At which strain along [001] under uniaxial stress does Zr2CN (P4/mmm) attain a transverse strain of -0.282 %, within 0.050 %? The question was addressed by a series of PBE calculations in CP2K. Only the settings -3, -1.5, +1.5 and +3 % can be used for the runs.

The first run, at -3 %, gave 0.584 %.

It is known that a crystal that is stretched in one direction usually shrinks across it. Because the current value is too high, -1.5 % was chosen next, and it yielded 0.285 %.

A straight line through the last two runs reaches the target at about +1.3 %. The nearest available setting, +1.5 %, gave -0.265 %.

With this result inside the tolerance, the search was concluded after three runs.

The following table collects every run described in this section, ordered as they were made.

```
strain (%)  transverse strain (%)
-3                          0.584
-1.5                        0.285
1.5                        -0.265
```